### Finding the biaxial strain in the (0001) plane that gave K6ZnSe4 (P6_3mc) a set band gap

Aim of this series: the biaxial strain in the (0001) plane giving K6ZnSe4 (P6_3mc) a band gap of 2.07 eV within 0.01 eV, found from runs with revPBE in SIESTA. The calculations started from structures already relaxed with r2SCAN. The runs were limited to -1.5, -0.75, 0, +0.75 and +1.5 %. No other settings were possible.

The series began at 0 %, with a result of 2.02 eV. Since the value was too low and one run gave no direction, the next run was placed at -0.75 %. Result: 2.08 eV. That met the target within the tolerance. The search was closed after two runs.